We determine, with r2SCAN in the unnamed code, the pressure at which Sn (I4_1/amd) attains a lattice parameter c of 3.17 Å to within 0.01 Å. The accessible settings are restricted to 0, 2, 4, 6 and 8 GPa.

At 0 GPa, the result is 3.21 Å.
The current value is too high, and pressure usually shortens the lattice parameters. The search therefore moves to 2 GPa, with 3.17 Å.
This is within tolerance of the target, and no further runs are needed.